Target maximum zone-centre phonon frequency without LO shift among crystals that contain sulfur

Target: maximum zone-centre phonon frequency without LO shift of 231.95 cm⁻¹ (tolerance 9.00 cm⁻¹). Candidates: 10 crystals that contain sulfur. Method: PET-OMat-S, UPET 0.3.1, one candidate per run.

The mean nearest-neighbour distance of each candidate is known from earlier calculations:

| candidate | structure | mean nearest-neighbour distance (Å) |
|---|---|---|
| PtS | P4_2/mmc | 2.33 |
| GeAs2Te2S2 | I-4m2 | 2.70 |
| Cd3Hg3SeS5 | Cm | 2.59 |
| Mg4Se3S | P-43m | 2.53 |
| Mg4As2S | P-6m2 | 2.52 |
| NaBiSeS | R3m | 2.91 |
| Ga2TeS2 | I4/mmm | 2.70 |
| Ca2NbAlS6 | R3 | 2.46 |
| Ga2TeS | R-3m | 2.77 |
| Zn3BeS4 | P-43m | 2.23 |

The choice of the next candidate follows a trend seen in earlier results for crystals that contain sulfur: a larger mean nearest-neighbour distance mostly comes with a lower maximum zone-centre phonon frequency without LO shift.

For Ga2TeS, the first candidate, the calculation gives 141.48 cm⁻¹. The value is too low. Cd3Hg3SeS5, whose mean nearest-neighbour distance is smaller at 2.59 Å, is calculated next and gives 269.23 cm⁻¹. This is too high, so a crystal with a larger mean nearest-neighbour distance is next: GeAs2Te2S2, with 2.70 Å. It gives 234.94 cm⁻¹. Search complete: this crystal meets 231.95 cm⁻¹.